### Matching a target band gap within a set of crystals that contain nitrogen

Target: a band gap of 1.387 eV, within 0.100 eV, among 10 crystals that contain nitrogen. Each candidate is calculated in turn with PBE+D3 in CP2K. Relaxation of the structures was done earlier, with PBEsol, a different method.

Listed below is the mean atomic mass of each candidate, known beforehand.

| candidate | structure | mean atomic mass (u) |
|---|---|---|
| Al2GaIn3N6 | Cm | 46.02 |
| AlGaIn4N6 | Pm | 53.34 |
| CaLi4N2 | I4_1/amd | 13.69 |
| Cd4Si2GeSnN8 | P1 | 50.58 |
| Ge2SiN4 | Cc | 32.77 |
| Mg4Si3GeN8 | P1 | 22.89 |
| ZnSnN2 | R3m | 53.03 |
| Al2PN | R3m | 24.74 |
| GaInAsN | P3m1 | 68.37 |
| Al2InN3 | P3m1 | 35.13 |

The choice was guided by earlier results for crystals that contain nitrogen: where the mean atomic mass is higher, the band gap is mostly smaller. For Al2InN3, taken first, the band gap is 1.223 eV. Since the last value falls short of the target, a candidate with a lower mean atomic mass is chosen. Al2PN (24.74 u) gives 0.000 eV. Against the rule of thumb, Al2PN moved the result away from the target. Clearly the mean atomic mass is not the only factor, and the search goes on. Since the last value falls short of the target, a candidate with a lower mean atomic mass is chosen. CaLi4N2 (13.69 u) gives 1.397 eV. This crystal is the one sought, and the search ends.